## Among films that contain arsenic: finding a crystal with a given electron affinity

The task was to find a crystal with an electron affinity of 5.0 eV, within 0.1 eV, among 13 films that contain arsenic. Calculations used PBE+D3 in SIESTA 5.4.2, one crystal after another. The crystal structures had been relaxed with PBE before these calculations.

The band gap of every candidate was already known from earlier calculations. Here they are.

| candidate | crystal structure | film | band gap (eV) |
|---|---|---|---|
| Al5As4P(11-20) | R3m | 6.0 Å | 0.3 |
| Al2AsP(010) | Cm | 6.0 Å | 0.3 |
| Al2In3SbAs4(11-20) | R3m | 6.5 Å | 0.4 |
| AlGa3Sb2As2(11-20) | P3m1 | 6.3 Å | 0.5 |
| Mg2As2O7(110) | C2/m | 10.4 Å | 3.2 |
| Al4BiSbAs2(11-20) | R3m | 10.7 Å | 0.4 |
| GaInAsP(11-20) | P3m1 | 4.1 Å | 1.9 |
| Ga5As3P2(11-20) | R3m | 6.0 Å | 0.4 |
| AlIn4As4P(11-20) | R3m | 6.4 Å | 0.6 |
| Al3As2P(11-20) | P3m1 | 8.0 Å | 1.2 |
| AlGaInAs3(010) | Cm | 4.2 Å | 1.9 |
| AlInAs2(11-20) | R3m | 6.3 Å | 0.5 |
| Na2LiGaAs2(110) | Cmce | 4.6 Å | 0.9 |

For films that contain arsenic, earlier data linked band gap and electron affinity. A larger band gap mostly came with a smaller electron affinity. That guided which candidate we tried.

The search began with AlGaInAs3(010), which gave 3.4 eV. The value fell short, so we moved to a smaller band gap. Al5As4P(11-20), at 0.3 eV, gave 5.0 eV. This crystal met the target of 5.0 eV. The search ended.